## Picking a crystal with a given mean nearest-neighbour distance from crystals of space group P4_2/mmc

Using MACE-MPA-0 in MACE, we calculate the mean nearest-neighbour distance of 11 crystals of space group P4_2/mmc one by one until one comes within 0.0300 Å of 2.4685 Å.

For each candidate the mean atomic mass is already available:

```
candidate   mean atomic mass (u)
Ni2AuSn                   108.27
AgO                        61.93
PdS                        69.24
CsRbHgPdI6                128.68
PdSe                       92.70
MnPtBi                    153.00
MnPtSb                    123.93
GeH                        36.82
CuO                        39.77
LaNbAlPbO6                 56.20
NbNiSi                     59.89
```

Among crystals of space group P4_2/mmc, a higher mean atomic mass has mostly gone together with a larger mean nearest-neighbour distance in earlier results, which helps guide the choice here.

First up is Ni2AuSn, with a mean nearest-neighbour distance of 2.6636 Å.

That is too high, so we pick a crystal with a lower mean atomic mass next: PdSe, whose mean atomic mass is 92.70 u. It gives 2.4840 Å.

This crystal meets the target of 2.4685 Å within the tolerance, and the search ends.